## Finding the right band gap among crystals of space group R3 that contain oxygen

Here the search runs over 15 crystals of space group R3 that contain oxygen: the aim is a band gap of 4.09 eV, within 0.20 eV, and each candidate is calculated on its own with revTPSS in VASP. Before any of these values were calculated, the structures were relaxed using PBEsol. For every candidate, the mean atomic mass is known in advance:

| candidate | mean atomic mass (u) |
|---|---|
| NaLiTaNbO6 | 40.0 |
| AlGa2InO6 | 37.7 |
| AlGaIn2O6 | 42.2 |
| YSc2AlO6 | 30.2 |
| FeRuBi2O6 | 67.1 |
| Li2TaAsO6 | 36.6 |
| LaSc2AlO6 | 35.2 |
| Li2TaSbO6 | 41.3 |
| Sc2AlGaO6 | 28.3 |
| ScAlO3 | 24.0 |
| AlIn3O6 | 46.7 |
| V2RuBiO6 | 50.8 |
| Al3InO6 | 29.2 |
| Li2BiSbO6 | 44.1 |
| Sc3InO6 | 34.6 |

Among crystals of space group R3 that contain oxygen, a higher mean atomic mass has usually gone together with a smaller band gap. That pattern steers the search.

Beginning with YSc2AlO6, we obtain a band gap of 4.61 eV. Too high, so we turn to a higher mean atomic mass, choosing Sc3InO6 (34.6 u), which gives 4.09 eV. This is the crystal being sought, so the search ends here.